Here we search 12 crystals of space group Cm for one with a minimum direct gap of 1.53 eV, with a tolerance of 0.10 eV. Each step is an HSE06@PBE calculation in GPAW for a single candidate. The geometry of each crystal comes from an earlier relaxation with PBEsol, a separate method.

Each candidate's mean atomic mass is known in advance and appears in the table.

| candidate | mean atomic mass (u) |
|---|---|
| Si3Ge3Sn2 | 67.45 |
| Al4AsP3 | 34.47 |
| Mg3Cd3SeS5 | 54.12 |
| LuGaO3 | 58.54 |
| Al3InSn2O8 | 40.08 |
| Ge3PbS4 | 69.17 |
| Ga4As3P | 66.83 |
| Al2SbAs | 62.66 |
| HfSiC2 | 57.65 |
| Cd4HgTe5 | 128.82 |
| Al3BiO6 | 38.59 |
| Y2HfSiO7 | 45.13 |

Earlier results tell us something helpful about crystals of space group Cm: those with a higher mean atomic mass mostly have a smaller minimum direct gap. We let this guide the search.

First up is Al3InSn2O8, for which we obtain 2.70 eV.

The result is above the target. Following the rule of thumb, we move to a higher mean atomic mass and choose HfSiC2 (57.65 u), which gives 1.58 eV.

This lies within the tolerance, so the search ends with this crystal.